## Finding the biaxial strain in the (0001) plane that gives CdI2 (P-3m1) a chosen volume per atom

Using PBE+D3(BJ) in Quantum ESPRESSO 7.5, we look for the biaxial strain in the (0001) plane that brings the volume per atom of CdI2 (P-3m1) to 34.16 Å³, within 0.10 Å³. The set of possible runs is fixed: -3, -1.5, 0, +1.5 and +3 %.

The first run, at 0 %, gives 35.49 Å³.

As stretching a crystal usually gives it more volume, and the result so far is too high, -3 % is tried next. It yields 34.14 Å³.

This meets the target of 34.16 Å³ within the tolerance, so no further runs are needed.

An interpolation between the runs puts exactly 34.16 Å³ at roughly -2.96 %.